Using Quantum ESPRESSO with PBE, we locate the biaxial strain in the (0001) plane at which Si2Ge3 (R3m) reaches a minimum direct gap of 0.65 eV to within 0.01 eV. The available settings are limited to -2.4, -1.6, -0.8 and 0 %.

Our starting point is 0 %, with a result of 0.44 eV. Because the first run already sits at the end of the available range and its result is too low, the search continues on the one remaining side with -1.6 %, which yields 0.60 eV.

From a straight line through the two most recent runs, the target lies at roughly -2.10 %. At -2.4 %, the closest available setting, we find 0.65 eV. The result meets the target of 0.65 eV within the tolerance, so the search stops after three runs.